Among 10 crystals of three elements, one with a band gap of 1.71 eV ± 0.07 eV is to be found. PBE+D3 calculations in Quantum ESPRESSO are made for one candidate at a time. The candidates are listed with their known mean atomic mass.

```
candidate         structure  mean atomic mass (u)
In4Se3S                P3m1                    91
Al4Se3S                P3m1                    47
ZnCd2Se3               P3m1                    88
CaCd2As2              P-3m1                    83
AlB3As4                Pmm2                    45
AlSbP2                  R3m                    53
BiPSe4                 Cmcm                    93
Zn3CdS4               P-43m                    55
MgZnO2                  R3m                    30
BaLiF3     cubic perovskite                    40
```

The candidates were chosen with the help of a trend seen in earlier results for crystals of three elements: where the mean atomic mass is higher, the band gap is mostly smaller.

1. The first candidate is AlB3As4, for which 0.40 eV is obtained.
2. The value lies below the target, and a candidate with a lower mean atomic mass is taken: MgZnO2 (30 u), which gives 1.69 eV.

The search is complete at this point. The crystal sought is this one, found after two runs.